We want to know at which strain along [11-20] under uniaxial stress the mean nearest-neighbour distance of MgZn5O6 (P-3m1) reaches 2.156 Å, within 0.001 Å. We answer this with PBE calculations in VASP 6.6.1. Runs are available at -3, -2, -1 and 0 % and at no other settings.

The search opens with a run at −3 %, which gives 2.129 Å. The value obtained so far is too low. Since stretching a crystal usually moves its atoms apart, the next run uses −2 %, which gives 2.138 Å.

Fitting a straight line through the last two runs, we expect the target near 0.0 %. The closest setting available is 0 %, and there the result is 2.157 Å. The result is close enough to the target of 2.156 Å, and no further runs are needed.